At which biaxial strain in the (100) plane does the volume per atom of Ni2PtIrSi4 (Pm) reach 13.389 Å³, within 0.040 Å³? Calculations with PBEsol in VASP answer the question. Calculations are available only at -2.4, -1.2, 0, +1.2 and +2.4 %.

The search begins at 0 %, which gives 13.278 Å³. So far the value is too low. It is known that stretching a crystal usually gives it more volume, and this points to +2.4 % as the next setting. The calculation there gives 13.666 Å³. A straight line through the last two runs reaches the target at about +0.7 %. The nearest available setting is +1.2 %, which gives 13.477 Å³. The settings 0 % and +1.2 % are neighbours, and the target of 13.389 Å³ lies between their results, yet neither result falls within the tolerance. The closer of the two is +1.2 %, with 13.477 Å³. A straight line between the two results would reach the target at about +0.7 %.